## Adjusting the share of Y replaced by Pb to obtain the required mean nearest-neighbour distance in YS (rock salt)

The question addressed here is which share of Y replaced by Pb gives YS (rock salt) a mean nearest-neighbour distance of 2.9542 Å, to within 0.0100 Å. Runs are carried out with PBEsol in Quantum ESPRESSO. Runs may be carried out at 0, 25, 50, 75 and 100 %, and at no other settings.

At 25 %, the starting point, the result is 2.7859 Å. This is below the target, and a single run does not show which way to move, so a second run is made at 75 %. It gives 2.9053 Å. On a linear estimate from the two most recent runs, the target lies near 95 %. A run at 100 %, the nearest available setting, gives 2.9490 Å. The target is reached to within tolerance, and the search ends.